Find the biaxial strain in its plane for which the ionisation energy of CrGeTe3 (single layer) equals 5.12 eV, within 0.02 eV. The calculations use PBE and run in GPAW. The allowed settings are 0, +1.2, +2.4 and +3.6 %. We cannot run a calculation at any other setting.

Start with 0 %. The calculation returns 4.96 eV. Since the first run sits at the end of the range and gives a value that is too low, only one direction is open. We try +1.2 %. This gives 5.11 eV. That is within the tolerance, and no further run is needed.